# In-plane stress of SiO2 (rutile) as a function of biaxial strain in the (001) plane

For SiO2 (rutile), the biaxial strain in the (001) plane that gives an in-plane stress of 6.395 GPa within 0.700 GPa is determined with PBE, using VASP. Runs are restricted to -1.5, -0.75, +0.75 and +1.5 %.

At -1.5 %, a value of -7.783 GPa is obtained in the first run.

The value obtained so far is too low. Since more stretching needs more tensile stress, -0.75 % was run next, and -3.692 GPa was obtained.

The last two runs, joined by a straight line, point to about +1.10 %. The nearest setting that can be used is +0.75 %, where 3.293 GPa is found.

From a straight line through the two most recent results, the target is expected near +1.42 %. At +1.5 %, the closest available setting, 6.201 GPa is obtained.

The result is close enough to 6.395 GPa, so the search is ended. In total, four runs were made.